Here we search among 11 crystals of two elements for a crystal with a density of 3.748 g/cm³, give or take 0.300 g/cm³. Each candidate is calculated separately with SevenNet-0+D3(BJ) in SevenNet. The following table lists the candidates together with their mean atomic mass, which is already known.

| candidate | mean atomic mass (u) |
|---|---|
| HgSe (zinc blende) | 139.8 |
| ZrO2 (fluorite) | 41.1 |
| Al2O3 (C2/m) | 20.4 |
| SnO2 (R32) | 50.2 |
| PtO2 (CdI2 type) | 75.7 |
| BP (wurtzite) | 20.9 |
| ZrC (P6_3mc) | 51.6 |
| HgS (zinc blende) | 116.3 |
| CdS (zinc blende) | 72.2 |
| HgO (zinc blende) | 108.3 |
| LiI (zinc blende) | 66.9 |

We can let earlier results guide the search. Among crystals of two elements, those with a higher mean atomic mass have mostly also shown a higher density.

For SnO2, the first candidate, the result is 3.187 g/cm³. Since the result is too low, the next candidate should have a higher mean atomic mass. LiI, at 66.9 u, gives 3.609 g/cm³. The calculation for LiI gives 3.609 g/cm³, which meets the target of 3.748 g/cm³. The search took two runs.